This memo describes a search for the pressure at which TiCoSb (half-Heusler) has a lattice thermal conductivity at 300 K of 26.53 W/(m K), within 0.40 W/(m K). Each run is a calculation with PBEsol in VASP. The available settings are limited to 0, 2, 4 and 8 GPa, and no runs are possible between or beyond them.

A first run at 4 GPa gives 28.38 W/(m K). Since the result is too high and the direction is not known from a single run, we try 2 GPa. This gives 26.57 W/(m K). With this result inside the tolerance, the search for 26.53 W/(m K) is complete after two runs.